# Zn4SeS3 (Pmm2) and share of Zn replaced by Mg: a step-by-step search for a wanted lattice parameter a

In this example we want to find the share of Zn replaced by Mg at which the lattice parameter a of Zn4SeS3 (Pmm2) comes to 3.92 Å, within 0.01 Å. We answer this with calculations using PET-OMat-S in UPET. Only 0, 25, 50 and 75 % are available as settings for the runs, and any answer must be chosen from among them.

Our first calculation, at 0 %, yields 3.90 Å.

Since the first run sat at the edge of the available settings and its value was too low, all remaining candidates lie on one side. Of these, 50 % comes next, and it gives 3.98 Å.

Since the results at 0 % and 50 % fall on either side of the target, we try 25 %, a setting between the two, and get 3.95 Å.

The target 3.92 Å lies between the results for 0 % and 25 %, which are neighbouring settings, yet neither result falls within the tolerance. The closer of the two is 0 %, with 3.90 Å. A straight line between the two results would reach the target at about 10 %.